# Effect of biaxial strain in the (001) plane on the volume per atom of NaF (rock salt)

The biaxial strain in the (001) plane is varied until the calculated volume per atom of NaF (rock salt) comes within 0.020 Å³ of 12.683 Å³. All runs use PBEsol in Quantum ESPRESSO. Calculations can be carried out only at the following settings: -0.5, 0, +0.5 and +1 %.

The search begins at 0 %, where the result is 12.533 Å³. At this stage the result was too low. It is known that stretching a crystal usually gives it more volume. Accordingly, the search moved to +1 %, where the calculated value was 12.731 Å³.

Since the target falls between the values at 0 % and +1 %, a run is made at +0.5 %, which lies between these settings. It yields 12.632 Å³. The target value, 12.683 Å³, falls between the results for +0.5 % and +1 %, which are neighbouring settings. Neither result lies within the tolerance, and the search therefore found no suitable setting. The setting +1 % comes closest, with 12.731 Å³, and a linear estimate places the target near +0.76 %.